**A target formation energy among crystals of three elements**

Out of 11 crystals of three elements, we want the one with a formation energy of -2.7482 eV/atom, within 0.1000 eV/atom. Candidates are calculated in turn with MACE-MPA-0, using MACE. Here is the mean nearest-neighbour distance of each candidate, as found in earlier calculations.

```
candidate,structure,mean nearest-neighbour distance (Å)
NbAgS3,R3c,2.375
Al3GaO6,Pm,1.895
LuGaO3,I4/mcm,2.013
Sr2CaS3,P-3m1,2.957
Ga4Sb3As,I-42m,2.580
ZrCuN2,R-3m,2.222
Si8GeC,Imm2,2.254
Zr2V3Mn,R-3m,2.665
In3Ni2Ag,Cmmm,2.686
Sn6SeS5,P-3m1,2.939
Y2Si3O9,P6_3/mcm,1.735
```

Among crystals of three elements, a larger mean nearest-neighbour distance has mostly gone with a higher formation energy in earlier results. That guides which candidate we try. First up is ZrCuN2, which gives -0.5257 eV/atom. That is too high, so the next pick has a smaller mean nearest-neighbour distance: Y2Si3O9, at 1.735 Å. It gives -3.2579 eV/atom. A linear estimate through the last two points suggests a mean nearest-neighbour distance near 1.826 Å. Al3GaO6, with 1.895 Å, is the nearest candidate left, and it gives -2.7469 eV/atom. That matches the target -2.7482 eV/atom within the tolerance, so this is the crystal we wanted.